### Adjusting the biaxial strain in the (001) plane to reach a target birefringence in Ge2SiN4 (I-42d)

Here we search for the biaxial strain in the (001) plane that gives Ge2SiN4 (I-42d) a birefringence of 0.0221, to within 0.0010. The calculations are done with PBEsol, using Quantum ESPRESSO 7.5. To answer this, we work with a short list of settings: -1.5, -1, -0.5 and 0 %. No other settings can be used for the runs.

We begin at 0 %. This first run gives -0.0080. With -1 %, the next run gives 0.0117. We chose this setting because the first run, made at one end of the range, gave a value that was too low, which leaves only the settings on one side. A linear estimate from the last two runs puts the target at about -1.53 %. The nearest setting we can use is -1.5 %, which gives 0.0214. Because this is within the tolerance, the search is finished after three runs.

To keep track of the steps, all runs are collected here in the order they were carried out.

| strain (%) | birefringence, extraordinary less ordinary index |
|---|---|
| 0 | -0.0080 |
| -1 | 0.0117 |
| -1.5 | 0.0214 |